**Thickness of a film with (110) faces and the mean nearest-neighbour distance of LiInTe2 (I-42d)**

The task is to find the thickness of a film with (110) faces at which the mean nearest-neighbour distance of LiInTe2 (I-42d) reaches 2.7615 Å, within 0.0010 Å. PBE calculations in GPAW 26.7.0 provide the answer. The available runs cover 6.9, 9.2, 11.5 and 13.8 Å and no settings in between.

A first calculation at 11.5 Å returns 2.7579 Å.
That is too low, and one run does not show which way to go, so the second run uses 9.2 Å. It gives 2.7476 Å.
That moves away from the target, so we switch to 13.8 Å on the other side and get 2.7616 Å.
This is close enough to 2.7615 Å to meet the tolerance, so no further runs follow.

The following table collects all runs from this study in the order they were carried out.

| thickness (Å) | mean nearest-neighbour distance (Å) |
|---|---|
| 11.5 | 2.7579 |
| 9.2 | 2.7476 |
| 13.8 | 2.7616 |